## Searching crystals that contain strontium for a target effective hole mass

This section searches 12 crystals that contain strontium for an effective hole mass of 1.4 mₑ within 0.1 mₑ. Each candidate is calculated in turn with r2SCAN in the unnamed plane-wave code.

For each candidate, the minimum direct gap is already known from earlier calculations:

| candidate | structure | minimum direct gap (eV) |
|---|---|---|
| Sr3SnSe | P3m1 | 0.94 |
| RbSr2AsBr2 | P-6m2 | 0.86 |
| Sr3Ti2O7 | I4/mmm | 2.62 |
| Sr2Sb2S3O2 | C2/m | 1.44 |
| BaSrHf2O6 | Cmmm | 4.36 |
| Sr3Hf2O7 | I4/mmm | 4.41 |
| Sr3TaIn3Si2O14 | P321 | 3.67 |
| SrTiAl2O6 | I-42m | 1.98 |
| SrZnO2 | Pnma | 2.78 |
| Sr3P2O8 | R-3m | 6.61 |
| BaSrO4 | Cmmm | 3.07 |
| SrCa2O3 | Immm | 3.38 |

Among crystals that contain strontium, a larger minimum direct gap mostly goes with a larger effective hole mass, according to earlier results. The search uses this to pick the next candidate.

Our first calculation, for BaSrHf2O6, gives an effective hole mass of 1.6 mₑ. The result is too high. A smaller minimum direct gap points to Sr3TaIn3Si2O14, with 3.67 eV, and the calculation gives 4.0 mₑ. For Sr3TaIn3Si2O14, the result departs from the target despite the rule of thumb. The minimum direct gap alone does not determine the outcome. Since the result is too high, the next candidate has a smaller minimum direct gap. We choose Sr3SnSe (0.94 eV) and obtain 0.7 mₑ. A linear estimate from the last two results places the target near a minimum direct gap of 1.52 eV. The nearest remaining candidate is Sr2Sb2S3O2 (1.44 eV), which yields 0.6 mₑ. The result for Sr2Sb2S3O2 goes against the rule of thumb and away from the target, showing that the minimum direct gap does not settle the question alone. Since the result is too low, the next candidate has a larger minimum direct gap. We choose SrZnO2 (2.78 eV) and obtain 1.7 mₑ. From a linear estimate through the last two results, the target lies at a minimum direct gap of about 2.41 eV. The closest remaining crystal, Sr3Ti2O7 (2.62 eV), gives 1.4 mₑ. The value lies within the tolerance, so this is the crystal in question and no further candidates need checking.